## Which of the crystals that contain lanthanum reaches a chosen volume per atom

We look among 11 crystals that contain lanthanum for one whose volume per atom equals 11.11 Å³ to within 0.90 Å³. Each candidate in turn receives an LDA calculation in Quantum ESPRESSO. The following table lists the mean atomic mass of each candidate, which is known beforehand.

| candidate | structure | mean atomic mass (u) |
|---|---|---|
| La2AsN | P3m1 | 91.69 |
| RbLaS2 | R-3m | 72.12 |
| LaPb3Te4 | Pm-3m | 158.86 |
| LaPd2AsP | I4mm | 91.53 |
| LaAl2 | cubic Laves | 64.29 |
| La2TiVO6 | Fm-3m | 47.26 |
| K3La2YTe6 | C2/m | 104.13 |
| LiLaSb2O7 | I-4m2 | 45.58 |
| La2GaBO6 | Fm-3m | 45.43 |
| La2MnAlO6 | P4/mmm | 45.57 |
| La2Pd4As3P | Amm2 | 95.92 |

The choice of candidates draws on earlier results for crystals that contain lanthanum: within this group, a larger volume per atom mostly accompanies a higher mean atomic mass.

For LaPd2AsP, our first candidate, the calculation yields 17.75 Å³. We are above the target and move to RbLaS2, whose mean atomic mass of 72.12 u is lower. This gives 28.71 Å³. The rule of thumb fails for RbLaS2, whose result lies further from the target. The mean atomic mass therefore does not determine everything, and we carry on. Since the result exceeds the target, the next candidate has a lower mean atomic mass. We take La2GaBO6 (45.43 u) and find 9.96 Å³. From a linear estimate through the last two points, the target requires a mean atomic mass near 47.07 u. The nearest remaining candidate is La2TiVO6, at 47.26 u, which gives 11.36 Å³. The crystal therefore satisfies the condition, and the search stops here.